**A target band gap among crystals of space group R3**

The question is which of 12 crystals of space group R3 has a band gap of 1.72 eV, to within 0.20 eV. Candidates are calculated one after the other with PBE in SIESTA 5.4.2. All calculations start from structures that had been relaxed with r2SCAN. The mean atomic mass of each candidate needs no new calculation. It is given in the table below.

| candidate | mean atomic mass (u) |
|---|---|
| Al3Pd4Si | 66.8 |
| MgCdGeSnO6 | 42.4 |
| Al3Pd4Sn | 78.2 |
| Mg2HfGeO6 | 39.6 |
| Al3Pd4Ge | 72.4 |
| AlIn3O6 | 46.7 |
| Y3AlO6 | 39.0 |
| LaScFeBiO6 | 54.5 |
| MgCdSiGeO6 | 33.3 |
| MgZrCdGeO6 | 39.7 |
| Al3Pd4Pb | 89.2 |
| Mg2TiGeO6 | 26.5 |

In crystals of space group R3, the band gap and the mean atomic mass have mostly varied in opposite directions in earlier results. The search relies on this tendency when choosing candidates. First, Al3Pd4Pb is examined. Its band gap is 0.00 eV. This result is too low. A crystal with a lower mean atomic mass is taken next. This is Al3Pd4Si, with a mean atomic mass of 66.8 u, and it gives 0.00 eV. The target lies above this value. The next crystal should have a lower mean atomic mass, and MgCdGeSnO6, at 42.4 u, is chosen. Its result is 1.59 eV. With this result the sought crystal is found. The search is complete.